This search looks for the biaxial strain in the (001) plane that brings the volume per atom of FeCoAs2 (Pmn2_1) to 12.890 Å³, to within 0.030 Å³, using PET-OMAD-S calculations in UPET 0.3.1. The workflow accepts -2.4, -1.2, 0, +1.2 and +2.4 % as settings and no others.

The search starts at +2.4 %, where the result is 13.224 Å³.

The result is too high, and because stretching a crystal usually gives it more volume, the search moves to +1.2 %. This run gives 13.058 Å³.

Drawing a straight line through the last two results puts the target near 0.0 %. The next run uses 0 % and gives 12.895 Å³.

That lies within the tolerance, which ends the search.